Task: find the biaxial strain in the (100) plane at which the strain normal to the plane of Hf2SiSnO8 (I-4m2) reaches 0.6 %, within 0.2 %. Each run calculates the strain normal to the plane with PBE in VASP 6.6.1. The available settings are -2, -1, +1 and +2 %. Runs at other settings are not possible.

Starting at +1 %, the result is -1.0 %. The value is too low, and a crystal that is stretched in a plane usually gets thinner across it. The next setting is therefore -1 %, with a result of 0.7 %. This is within the tolerance, so the search ends. An exact value of 0.6 % would lie at about -0.88 %, by interpolation.